Among 16 crystals that contain barium, one with a Young's modulus of 66.9 GPa within 9.0 GPa is searched for. Each candidate is calculated in turn with SevenNet-0+D3(BJ) using SevenNet.

For each candidate, the volume per atom from previous calculations is shown in the table below.

| candidate | volume per atom (Å³) |
|---|---|
| Ba3Zr2HfO9 (P4/mmm) | 14.97 |
| Ba4Hf2TiPbO12 (I4/mmm) | 14.47 |
| CsBaI3 (cubic perovskite) | 57.36 |
| Ba3HfSn2O9 (P4/mmm) | 14.48 |
| BaSrTl4O4 (P2/m) | 22.13 |
| Ba2TiPbO6 (P4/mmm) | 14.43 |
| BaSrTiSnO6 (F-43m) | 13.24 |
| Ba3ZrSn2O9 (P-3m1) | 14.65 |
| BaCaW2S8 (I-4) | 25.54 |
| BaSrZr2O6 (Fm-3m) | 14.86 |
| BaSrF4 (Imma) | 18.50 |
| Ba4Zr2HfPbO12 (I4/mmm) | 15.21 |
| BaTl2O2 (R-3m) | 23.09 |
| BaMgAg2P2O8 (P-3m1) | 12.66 |
| BaSrZrTiO6 (F-43m) | 13.59 |
| BaSi2O5 (C2/m) | 11.30 |

Earlier results for crystals that contain barium show that those with a larger volume per atom mostly have a lower Young's modulus. This is used to guide the choice of candidates.

A Young's modulus of 216.7 GPa is obtained for Ba3ZrSn2O9, the first candidate. Since the value is too high, BaCaW2S8 is calculated next for its larger volume per atom of 25.54 Å³. The result is 15.7 GPa. A linear estimate from the last two results places the target near a volume per atom of 22.77 Å³. The closest remaining candidate, BaTl2O2 at 23.09 Å³, yields 19.2 GPa. Too low. A smaller volume per atom is chosen next, that of BaSrF4 (18.50 Å³), which yields 65.4 GPa. This crystal is therefore the one that was sought, and the search ends.